## Searching crystals of space group Imma that contain oxygen for a target Debye temperature

Which of 9 crystals of space group Imma that contain oxygen has a Debye temperature of 314.27 K, within 10.00 K? We compute the Debye temperature one candidate at a time with SevenNet-0 in SevenNet. Each candidate's mean nearest-neighbour distance, from earlier calculations:

```
candidate   mean nearest-neighbour distance (Å)
SrPbO3                                     2.26
ScZnGaO4                                   2.03
Ba2ZrHfSO5                                 2.30
LaLuO3                                     2.23
Sn2BiSbO7                                  2.15
BaPbO3                                     2.31
YAlO3                                      1.98
MgZnSnO4                                   2.05
ScAlO3                                     1.93
```

Following earlier results for crystals of space group Imma that contain oxygen, in which a larger mean nearest-neighbour distance mostly came with a lower Debye temperature, the choice is made accordingly.

For MgZnSnO4, the first candidate, the result is 440.53 K. Above the target, hence Sn2BiSbO7 next, whose mean nearest-neighbour distance of 2.15 Å is larger. Result: 412.24 K. Too high. Next is SrPbO3, with the larger mean nearest-neighbour distance of 2.26 Å, giving 319.41 K. The result is within tolerance, so this is the crystal sought, and the search ends after three runs.